### Target shear modulus: a search among crystals of space group Pm

Target: a shear modulus of 17.95 GPa, within 3.00 GPa, among 9 crystals of space group Pm. Candidates are calculated sequentially with PET-MAD-S 1.6 in UPET.

Earlier calculations give the following values of mean nearest-neighbour distance for the candidates.

```
candidate       mean nearest-neighbour distance (Å)
Ti3MoSi4                                     2.4549
Ti2TaNbSi8                                   2.4903
Cd3Sn2PbS6                                   2.7225
Ga2Au2SeS3                                   2.4351
Si2SnN4                                      1.7915
BeCd2HgTe4                                   2.6432
Al3InAs2N2                                   2.0534
Al7Ga2InSb6As4                               2.5710
GaAl3N4                                      1.8949
```

In earlier results for crystals of space group Pm, crystals whose mean nearest-neighbour distance is larger mostly have a shear modulus that is lower. This trend steers the search. The search starts with Si2SnN4. Its shear modulus comes out at 79.93 GPa. As the value exceeds the target, a crystal with a larger mean nearest-neighbour distance is chosen next. This is Ga2Au2SeS3, at 2.4351 Å, and the result is 32.38 GPa. Drawing a straight line through the two most recent results points to a mean nearest-neighbour distance near 2.6304 Å. We therefore try BeCd2HgTe4 (2.6432 Å) and obtain 17.12 GPa. The value is close enough to 17.95 GPa, so this is the crystal required.